I searched 14 crystals that contain aluminium for a band gap of 7.60 eV, allowing 0.20 eV either way, calculating one candidate at a time with PW91 in PySCF. The geometries were relaxed with PBEsol in a separate step before I ran these calculations.

The table below gives the known mean atomic mass of every candidate.

| candidate | structure | mean atomic mass (u) |
|---|---|---|
| AlGaRu2 | P4/mmm | 74.7 |
| AlGa3Sb2P2 | P3m1 | 67.7 |
| Ga3AlAs4 | P3m1 | 67.0 |
| AlIn2SbP2 | Imm2 | 73.4 |
| GaAlSb2 | P-4m2 | 85.1 |
| AlF3 | ReO3 type | 21.0 |
| AlAs | wurtzite | 51.0 |
| Al2S3 | Cc | 30.0 |
| Mg3Al | Cu3Au type | 25.0 |
| AlP | wurtzite | 29.0 |
| AlGaSbP | Pmm2 | 62.4 |
| Al4SbAs2P | Pmm2 | 51.3 |
| Al3GaO6 | R3 | 24.7 |
| AlGa3P4 | Pmm2 | 45.0 |

For crystals that contain aluminium, the earlier data suggest a pattern: the mean atomic mass and the band gap mostly move in opposite directions. So when I needed a smaller band gap, I looked at candidates with a higher mean atomic mass.

1. For the first candidate, Mg3Al, I obtained 0.00 eV.
2. Since the result was too low, the next candidate needed a lower mean atomic mass. I chose AlF3, with 21.0 u, and got 7.70 eV.

The value is close enough to 7.60 eV, so this crystal is the one I wanted, found after two runs.